Among 14 crystals that contain scandium, I looked for one with a longitudinal speed of sound of 4.62 km/s (within 0.20 km/s), calculating candidates one by one with PET-OMat-S in UPET 0.3.1. The mean atomic mass of each candidate is already known and is listed below.

```
candidate	mean atomic mass (u)
ScZnCu (Cmcm)	57.96
Sc2Se3 (Immm)	65.37
ScAlN2 (P3m1)	24.99
Sc5TiN6 (P-3m1)	29.72
ScFeBi2O6 (R3)	61.48
ScV2BrN2 (P-6m2)	42.46
ScPd3 (Cu3Au type)	91.05
ScMnCoMo (P4mm)	63.69
YSc8AlGa2N12 (C2/m)	32.63
ScGeSbSe4 (Cmme)	79.32
LiScCo4Se8 (F-43m)	65.67
ScIn5N6 (P-4m2)	58.59
ScMnS2 (P4/mmm)	41.00
Sc5Al3N8 (C2/m)	26.11
```

For crystals that contain scandium, previous results indicate that the mean atomic mass and the longitudinal speed of sound tend to move in opposite directions: where the mean atomic mass is higher, the longitudinal speed of sound is mostly lower. This informs the order of candidates.

For the first candidate, ScZnCu, the longitudinal speed of sound comes out as 4.87 km/s. The value is too high. Moving to a higher mean atomic mass, the next candidate was ScFeBi2O6, with 61.48 u, and it gave 4.70 km/s. With this result, the crystal sought has been found, after two runs.